Here 9 films with (010) faces are searched for an ionisation energy of 5.057 eV, within 0.090 eV. PBE runs in CP2K take them one after another.

For each candidate, earlier calculations have already given the band gap:

```
candidate	crystal structure	film	band gap (eV)
La2S2O(010)	Pnma	6.1 Å	2.138
Sb2As2Te3S3(010)	C2/m	8.0 Å	1.203
Al2In3As4P(010)	Cm	8.4 Å	1.310
GeSnTeS(010)	Cm	4.2 Å	1.103
ZrWN2O2(010)	Pc	10.2 Å	2.129
Ge5Te4S(010)	Cm	6.2 Å	0.736
AlGaInP3(010)	Imm2	4.0 Å	1.726
TaNO(010)	P2_1/c	10.1 Å	0.738
LuTaO4(010)	Pc	10.2 Å	4.573
```

Earlier results for films with (010) faces show that a larger band gap mostly goes with a higher ionisation energy. This guides the choice.

First up: ZrWN2O2(010). Result: 7.247 eV. Too high. A crystal with a smaller band gap comes next: Ge5Te4S(010), at 0.736 eV. It gives 4.942 eV. A straight line through the last two results puts the target at a band gap of about 0.805 eV. Closest among those left is TaNO(010) (0.738 eV), which gives 3.245 eV. Against the tendency, TaNO(010) landed further from the target. Clearly band gap alone does not decide. To bring the value up, the next candidate has a larger band gap: Al2In3As4P(010) (1.310 eV). It returns 5.103 eV. Done in four runs: this crystal is the one that was looked for.